Among 16 crystals that contain hydrogen, which has a density of 2.89 g/cm³, within 0.30 g/cm³? To find out, we calculated the density of one candidate at a time with PBEsol in VASP 6.6.1. The mean atomic mass of every candidate is known in advance and is listed below.

| candidate | structure | mean atomic mass (u) |
|---|---|---|
| NbH | I4/mmm | 47 |
| LaAlH6 | R-3m | 21 |
| LiHfH5 | P4mm | 27 |
| BeH2 | P-1 | 4 |
| Li3HSe | Pm-3m | 20 |
| NbH | Cmme | 47 |
| CaSiH6 | Fm-3m | 9 |
| MgH2 | CdI2 type | 9 |
| MgH2 | P1 | 9 |
| Lu2MgH6 | P-3m1 | 42 |
| CdH2 | I4_1/amd | 38 |
| NaHF2 | C2/m | 15 |
| H18C8N4O5 | C2 | 7 |
| InH | CsCl type | 58 |
| LiHF2 | P4/mmm | 11 |
| HgH2 | I4_1/amd | 68 |

The choice is guided by earlier results for crystals that contain hydrogen: those with a higher mean atomic mass mostly also have a higher density.

We started with Lu2MgH6, which gives 7.58 g/cm³.

The value lies above the target. A crystal with a lower mean atomic mass is therefore next: H18C8N4O5, whose mean atomic mass is 7 u. It gives 1.46 g/cm³.

A linear estimate from the last two results places the target near a mean atomic mass of 15 u. The closest remaining candidate is NaHF2, at 15 u, which gives 2.15 g/cm³.

The result falls short of the target, which points to a crystal with a higher mean atomic mass. For Li3HSe, with 20 u, the value is 2.81 g/cm³.

That matches the target of 2.89 g/cm³, so this is the crystal sought, found after four runs.